# Picking one of the crystals of space group I4/mmm by its volume per atom

I looked for a crystal among 12 crystals of space group I4/mmm whose volume per atom is 16.4 Å³ to within 0.8 Å³, computing one at a time with PET-OMat-S in UPET.

Known mean atomic mass of each candidate:

| candidate | mean atomic mass (u) |
|---|---|
| CaCo2P2 | 43.98 |
| Ta2W | 181.91 |
| Hf2Pb3S7 | 100.25 |
| Ta2VC3 | 74.81 |
| KNi2S2 | 44.12 |
| Zr2Ag | 96.77 |
| Ni2Cu2Ru | 69.11 |
| Sr2TiO4 | 41.01 |
| EuAl2Ga2 | 69.07 |
| Sr3Mn2O7 | 40.39 |
| Sn2Pb2Te3Se | 139.20 |
| Pb3Te2S | 151.48 |

Earlier results for crystals of space group I4/mmm show that a higher mean atomic mass mostly goes with a larger volume per atom, which guides the choice here.

First up: Hf2Pb3S7, giving 25.1 Å³.

Since the value is too high, the next candidate is KNi2S2, whose mean atomic mass is lower (44.12 u). Result: 18.1 Å³.

Above the target. A lower mean atomic mass is tried with Sr3Mn2O7 (40.39 u), which gives 12.7 Å³.

Fell short. Next, CaCo2P2, whose mean atomic mass is higher at 43.98 u, gives 14.2 Å³.

The search stops here with no candidate found. Both the data so far and the guiding rule point to a mean atomic mass between 43.98 u and 44.12 u. No untried crystal has one in that range. The closest after four runs was the value for KNi2S2, 18.1 Å³.